I look for the strain along [1-100] under uniaxial stress that gives WMoN2 (P6_3/mmc) a volume per atom of 9.966 Å³, within 0.007 Å³. Method: MACE-MPA-0, run in MACE 0.3.16. Runs are possible at 0, +1, +2 and +3 % only.

First run, at 0 %: 9.919 Å³. I need to correct a value that is too low. Given that stretching a crystal usually gives it more volume, the setting to try is +2 %. It yields 10.006 Å³.

From a straight line through the last two runs: about +1.1 %. Next run at +1 %, the closest I can use. Result: 9.962 Å³. This result is within the tolerance, so no further runs are needed.